The aim of this search is to find which of 14 crystals that contain molybdenum has a formation energy of −0.7462 eV/atom, within 0.0400 eV/atom. The formation energy is calculated with PBE+D3(BJ) in VASP for one candidate at a time. Earlier calculations provide the volume per atom of each candidate, and the table below summarises them.

```
candidate	structure	volume per atom (Å³)
NbReMo2S8	P-6m2	17.56
ReMoS4	R3m	17.06
Re3MoSe4S4	Pm	18.38
ReMoSe2S2	P3m1	18.14
MoSnSe4	P2_1/m	22.57
Mo4Te3	R-3m	18.99
WMoSeS3	P3m1	17.92
VMo3Se4S4	P3m1	18.34
Mo2TeSe	P3m1	18.77
MoTeS	P-3m1	20.55
HfW2MoS8	P-6m2	18.24
Mo4Se5S3	Cm	18.82
Ti2VMoS8	P3m1	17.57
WMoTe2SeS	Pmn2_1	21.44
```

Earlier results suggest a useful rule for crystals that contain molybdenum: where the volume per atom is larger, the formation energy is mostly higher as well. The search followed this rule in choosing candidates.

The first calculation is made for WMoSeS3 and gives −0.8888 eV/atom.

With the result too low, VMo3Se4S4 is chosen next for its larger volume per atom of 18.34 Å³. It gives −0.8368 eV/atom.

The last two results define a straight line that reaches the target at a volume per atom of about 19.07 Å³. Of the candidates not yet calculated, Mo4Te3 (18.99 Å³) is closest, and its result is 0.3337 eV/atom.

By a linear estimate from the last two runs, the target lies at a volume per atom of about 18.39 Å³. The calculation for the nearest remaining candidate, Re3MoSe4S4 with 18.38 Å³, gives −0.4453 eV/atom.

After four runs, the search stops here. The volume per atom of the wanted crystal should lie between 18.34 Å³ and 18.38 Å³, as follows from the results gathered so far and from the rule used to guide the search. No untried candidate has a volume per atom in this range, and the nearest value found was −0.8368 eV/atom for VMo3Se4S4.